## Search of crystals of three elements for a wanted Debye temperature

To find a crystal among 8 crystals of three elements with a Debye temperature of 705.4 K (within 8.0 K), I calculated candidates one at a time using MACE-MPA-0 in MACE 0.3.16.

Here is the mean nearest-neighbour distance for each candidate, taken from earlier calculations:

```
candidate,mean nearest-neighbour distance (Å)
KAl9Co2 (P6/mmm),2.526
NbAl5Ir2 (I4/mmm),2.583
TiNbGe4 (F222),2.664
La2CdS4 (spinel),2.718
Si5SnN8 (Pm),1.759
GaBP2 (R3m),2.077
TaNbRu2 (Pmmm),2.759
AlGa8Ni6 (R-3),2.444
```

The choice is guided by a trend seen in earlier results for crystals of three elements: a larger mean nearest-neighbour distance mostly goes with a lower Debye temperature.

First up is La2CdS4, which gives 211.5 K.

Since the result is below the target, I picked Si5SnN8, with a smaller mean nearest-neighbour distance of 1.759 Å, and got 700.4 K.

This crystal matches 705.4 K within tolerance, which ends the search.